### Screening crystals that contain gallium for a chosen band gap

Here the question was which of 11 crystals that contain gallium reaches a band gap of 0.85 eV, to within 0.06 eV. The candidates were done one after another with r2SCAN+D3(BJ) in GPAW. Before these calculations, the structures were relaxed with PBE, which is a different method from the one used for the values here. The mean atomic mass of every candidate was known beforehand. Here it is:

```
candidate          mean atomic mass (u)
AlGa2As3 (P6_3mc)                  65.2
Al2Ga2BiAs3 (Pm)                   78.4
Al2Ga2P3N (Cm)                     37.5
LaGa2 (P6/mmm)                     92.8
GaN (rock salt)                    41.9
AlGaAsN (R3m)                      46.4
AlGa3O6 (Cm)                       33.2
AlGaInAs3 (P3m1)                   72.7
GaIn5Sb6 (P3m1)                   114.5
Ga3As2N (P3m1)                     62.2
AlGa5As6 (C222)                    68.8
```

A helpful pattern from earlier work on crystals that contain gallium is that those with a higher mean atomic mass mostly have a smaller band gap. We can use that to decide which candidate to try.

I started with Al2Ga2P3N, which gives 1.39 eV. Too high, so the next choice is a crystal whose mean atomic mass is higher. That is AlGaAsN, at 46.4 u, and it comes out at 0.00 eV. Drawing a straight line through the last two points, the target should lie near a mean atomic mass of 41.0 u. The closest remaining candidate is GaN at 41.9 u, which gives 0.84 eV. That is close enough to 0.85 eV, so the search stops with this crystal.